At which strain along [11-20] under uniaxial stress does the volume per atom of NaLi2H3 (P-3m1) come to 9.88 Å³, within 0.01 Å³? Calculations with PBE in CP2K 2026.2 are used to answer this. Only the following settings can be computed: -2, -1, 0, +1 and +2 %.

At 0 %, the first calculation gives 10.03 Å³. The next run uses -1 % and gives 9.96 Å³. It was chosen because the value so far is too high and stretching a crystal usually gives it more volume. Fitting a straight line to the last two results puts the target near -2.1 %. The run is made at -2 %, the nearest available setting, giving 9.88 Å³. This is within the tolerance, and the search ends here.